### Searching crystals of space group P6_3/mmc for a wanted density

The task: among 10 crystals of space group P6_3/mmc, find a crystal with a density of 3.5 g/cm³, within 0.1 g/cm³. The unnamed code with r2SCAN+D3(BJ)-ATM calculates one candidate after another. For every candidate, we already know the mean atomic mass, listed here:

| candidate | mean atomic mass (u) |
|---|---|
| AlCuSe2 | 62 |
| LaGaAu | 135 |
| GaTe | 99 |
| RuSe2 | 86 |
| YCuO2 | 46 |
| InSe | 97 |
| AlCuS2 | 39 |
| LiScO2 | 21 |
| InS | 73 |
| InTe | 121 |

To choose among the candidates, the search uses what earlier results show for crystals of space group P6_3/mmc, namely that a higher mean atomic mass mostly comes with a higher density.

Starting with InS, we find a density of 4.6 g/cm³. The result lies above the target. We therefore turn to AlCuSe2, whose mean atomic mass of 62 u is lower, and obtain 4.8 g/cm³. The value for AlCuSe2 moves the wrong way. Clearly the mean atomic mass is not all that counts. Since the value is too high, we choose YCuO2, with a lower mean atomic mass of 46 u. The calculation gives 5.0 g/cm³. Here the rule of thumb fails: YCuO2 moves away from the target, which shows that the mean atomic mass is only part of the picture. A lower mean atomic mass should bring the value down, so we try LiScO2 (21 u) and find 2.8 g/cm³. A linear estimate from the last two results points to a mean atomic mass near 29 u. The closest remaining candidate is AlCuS2 (39 u), which yields 3.5 g/cm³. The crystal thus fulfils the condition, and the search ends after five runs.